## The biaxial strain in the (0001) plane at which Y2Sc2Al3N7 (R-3m) has the wanted minimum direct gap

Goal: find the biaxial strain in the (0001) plane at which Y2Sc2Al3N7 (R-3m) has a minimum direct gap of 1.258 eV (±0.006 eV). All runs used LDA in SIESTA. Relaxation was done separately, with PBE. Runs are only available at 0, +1.2, +2.4 and +3.6 %.

The first run, at 0 %, gives 1.207 eV. +2.4 % comes next, because the first run sat at the limit of the settings and fell short, leaving only one side. It gives 1.302 eV. A straight line through the last two runs reaches the target at about +1.3 %. The nearest available setting is +1.2 %, which gives 1.259 eV. Close enough to 1.258 eV, so that ends the search after three runs.